Which of 10 crystals of three elements has a density of 12.981 g/cm³, within 0.400 g/cm³? Candidates are calculated one by one with AM05 in SIESTA 5.4.2.

Candidates with their known mean atomic mass:

| candidate | structure | mean atomic mass (u) |
|---|---|---|
| InSbSe2 | P3m1 | 99 |
| SrGa2Te4 | Cccm | 105 |
| MgCd2Se3 | P6_3mc | 81 |
| Pt2SiGe | P2_1/m | 123 |
| Zn2NCl | P3m1 | 45 |
| Pd2PtBi3 | R-3c | 172 |
| LiCoF4 | P2_1/c | 24 |
| TiNbMo2 | Cmmm | 83 |
| K8SeS3 | Pm-3m | 41 |
| ScInN2 | R-3m | 47 |

Earlier results for crystals of three elements show that a higher mean atomic mass mostly goes with a higher density. This guides the choice.

Starting with LiCoF4 gives 3.576 g/cm³. The last result is below the target, so the search moves to a higher mean atomic mass. SrGa2Te4, with 105 u, gives 5.298 g/cm³. Below target, so Pd2PtBi3 is chosen for its higher mean atomic mass of 172 u. It yields 12.718 g/cm³. Done in three runs: this crystal is the one that was looked for.